## Which biaxial strain in the (001) plane gives HfN (rock salt) the wanted volume per atom

Search log for HfN (rock salt): which biaxial strain in the (001) plane gives a volume per atom of 11.87 Å³, with a tolerance of 0.05 Å³? Each point is an SCAN calculation in VASP. Runs can be done at -3, -1.5, 0, +1.5 and +3 % only.

At 0 %, the first calculation returns 11.37 Å³. With the value too low and the fact that stretching a crystal usually gives it more volume, +3 % is the next setting to run. It yields 11.90 Å³. This meets the tolerance. Search finished. An exact 11.87 Å³ would lie at roughly +2.83 %, by interpolation between the runs.